The question addressed here is which of 8 crystals of space group I4mm that contain germanium has a bulk modulus of 67 GPa, within 1 GPa. The bulk modulus is calculated with HSE06 in the unnamed code, one candidate at a time.

For each candidate, the mean nearest-neighbour distance has been obtained in earlier calculations. These values are as follows.

| candidate | mean nearest-neighbour distance (Å) |
|---|---|
| BaIn2AuGe | 2.8587 |
| SrAgGe3 | 2.7865 |
| SrAuGe3 | 2.7490 |
| SrPdGe3 | 2.6729 |
| BaAuSi2Ge | 2.7168 |
| SrCuGe3 | 2.6568 |
| WSiGe | 2.6131 |
| BaAl2AuGe | 2.7609 |

Among crystals of space group I4mm that contain germanium, a larger mean nearest-neighbour distance has mostly gone with a lower bulk modulus in earlier results, and the search makes use of this. Starting with WSiGe, the calculation gives a bulk modulus of 219 GPa. The result lies above the target. Moving to a larger mean nearest-neighbour distance, the next candidate is SrAgGe3, at 2.7865 Å, and it gives 62 GPa. A straight line through the last two results puts the target at a mean nearest-neighbour distance of about 2.7810 Å. BaAl2AuGe comes nearest among those left, at 2.7609 Å. It gives 67 GPa. This crystal is therefore the one sought, and the search ends.